# Screening of films that contain vanadium for a set density of states near the Fermi level

Which of 12 films that contain vanadium has a density of states near the Fermi level of 0.35 states/eV per atom, within 0.03 states/eV per atom? The density of states near the Fermi level is calculated with PBEsol in VASP, one candidate at a time. From earlier calculations, the mean nearest-neighbour distance is known for every candidate:

| candidate | crystal structure | film | mean nearest-neighbour distance (Å) |
|---|---|---|---|
| V2CO(11-20) | R-3m | 5.9 Å | 1.956 |
| V7W2(111) | – | 8 Å, W at the surface | 2.444 |
| VAl3(100) | I4/mmm | 3.7 Å | 2.632 |
| VNi2(100) | Immm | 3.7 Å | 2.348 |
| TaVC2(110) | P4/mmm | 4.3 Å | 2.058 |
| NbVCN(11-20) | P3m1 | 7.2 Å | 2.009 |
| TaNbVC3(010) | Imm2 | 4.4 Å | 2.086 |
| VCoSi(100) | Pnma | 8.9 Å | 2.307 |
| VCo2MoSi2(100) | Pmn2_1 | 7.1 Å | 2.309 |
| Ti2VC2N(110) | I4mm | 8.4 Å | 2.023 |
| VSiC2(11-20) | R3m | 6.2 Å | 1.844 |
| VP(10-10) | NiAs type | 10.7 Å | 2.332 |

Earlier results for films that contain vanadium show that those with a larger mean nearest-neighbour distance mostly have a higher density of states near the Fermi level, and this guides the choice. The first candidate is VCoSi(100), with a density of states near the Fermi level of 0.81 states/eV per atom. Too high. Next comes NbVCN(11-20), whose mean nearest-neighbour distance is smaller at 2.009 Å, and it gives 0.81 states/eV per atom. Since the result is too high, VSiC2(11-20) is chosen for its smaller mean nearest-neighbour distance (1.844 Å). It gives 0.34 states/eV per atom. That value lies within the tolerance, and the search among crystals ends here after three runs.